### Finding a crystal with a target shear modulus among crystals that contain copper

Among 12 crystals that contain copper, we want one with a shear modulus of 27 GPa, give or take 2 GPa. The calculations use EAM in LAMMPS 22 Jul 2025 and treat one candidate per run.

The following table gives the mean nearest-neighbour distance for each candidate, as obtained in earlier calculations.

| candidate | structure | mean nearest-neighbour distance (Å) |
|---|---|---|
| Al5Cu | Cmmm | 2.6826 |
| Cu5AgPt2 | Cmmm | 2.5701 |
| Co2NiCu | P2/m | 2.5090 |
| ZrCu6W | Pmm2 | 2.5389 |
| Zr3Al3NiCu2 | P-62m | 2.5962 |
| Ti3Al2Cu | P2/m | 2.7813 |
| Co5Ni2Cu | P3m1 | 2.5018 |
| CoCu2Ag | P2/m | 2.6510 |
| NiCu2Pt | P4/mmm | 2.5236 |
| CuPt | P4/mmm | 2.6164 |
| CoNi3Cu8Ag4 | P3m1 | 2.5688 |
| CuAg | Pmmn | 2.7000 |

In earlier results for crystals that contain copper, the shear modulus has mostly been lower where the mean nearest-neighbour distance is larger, so the mean nearest-neighbour distance serves as a guide for picking candidates.

First up is NiCu2Pt, with a result of 59 GPa. Since the value is too high, we pick CuAg, whose mean nearest-neighbour distance is larger at 2.7000 Å. The calculation gives 28 GPa. Since this matches 27 GPa within the tolerance, the search ends with this crystal.